# Finding the biaxial strain in the (001) plane that gives Nb2Cr2CN (P4mm) the wanted volume per atom

Task: find the biaxial strain in the (001) plane at which the volume per atom of Nb2Cr2CN (P4mm) reaches 10.957 Å³, within 0.020 Å³. Calculations use LDA in SIESTA. We can run at -2.25, -1.5, -0.75 and 0 % and at no other setting.

First run, at -1.5 %: 10.719 Å³. It is known that stretching a crystal usually gives it more volume. The value is too low, so -0.75 % is the next setting. It gives 10.835 Å³.

A straight line through the last two runs reaches the target at about +0.04 %. The nearest available setting is 0 %. It gives 10.951 Å³. The result is close enough to 10.957 Å³. The search ends here, after three runs.